**Reaching a set effective hole mass in W3MoSe2S6 (Imm2) by changing the biaxial strain in the (010) plane**

For W3MoSe2S6 (Imm2), which biaxial strain in the (010) plane brings the effective hole mass to 0.750 mₑ, within 0.010 mₑ? We calculate it with LDA, using SIESTA. Only -2, -1, 0, +1 and +2 % are possible settings for a run here.

The first calculation is at 0 %, and it gives 0.705 mₑ.
That is too low. One run does not tell us which way to go, so we try −2 % next and get 0.812 mₑ.
Drawing a line through the last two points puts the target near −0.8 %. We take −1 %, the closest option, and get 0.744 mₑ.
That lands within the tolerance around the target 0.750 mₑ, and we stop.

Here are all of those runs together, in the order we ran them.

| strain (%) | hole mass (mₑ) |
|---|---|
| 0 | 0.705 |
| −2 | 0.812 |
| −1 | 0.744 |